## Screening crystals that contain palladium by Young's modulus

This search goes through 10 crystals that contain palladium for a Young's modulus of 126 GPa, within 7 GPa. PET-OMat-S calculations in UPET treat one candidate at a time.

From earlier calculations, the formation energy is known for every candidate:

```json
[
  {"candidate": "Fe2Ni2Pd3Pt (Amm2)", "formation energy (eV/atom)": -0.099},
  {"candidate": "HfAlPd6 (P4/mmm)", "formation energy (eV/atom)": -0.771},
  {"candidate": "PdRu4 (P-3m1)", "formation energy (eV/atom)": 0.018},
  {"candidate": "PdPtSi2 (P4/mmm)", "formation energy (eV/atom)": -0.251},
  {"candidate": "Co3Pd (Pmmm)", "formation energy (eV/atom)": 0.047},
  {"candidate": "NiPd2Sn (P4/mmm)", "formation energy (eV/atom)": -0.367},
  {"candidate": "PdIrSi2 (P4/mmm)", "formation energy (eV/atom)": -0.259},
  {"candidate": "MnNi4PdPt2 (Pmm2)", "formation energy (eV/atom)": -0.121},
  {"candidate": "Ca2CdPd (Amm2)", "formation energy (eV/atom)": -0.498},
  {"candidate": "CuAg3Pd2Sn2 (Amm2)", "formation energy (eV/atom)": -0.155}
]
```

The choice is guided by earlier results for crystals that contain palladium: where the formation energy is higher, the Young's modulus is mostly higher as well.

Starting with MnNi4PdPt2 gives 197 GPa. Too high. Next comes NiPd2Sn, with a lower formation energy of −0.367 eV/atom. Result: 154 GPa. A linear estimate from the last two results gives a formation energy of about −0.527 eV/atom. The closest remaining candidate is Ca2CdPd, with −0.498 eV/atom. It gives 41 GPa. The search stops here. Judging by the results and the rule that guided the search, a crystal with 126 GPa should have a formation energy from −0.498 eV/atom to −0.367 eV/atom. No candidate still untried has a formation energy in that window. The closest was NiPd2Sn, with 154 GPa.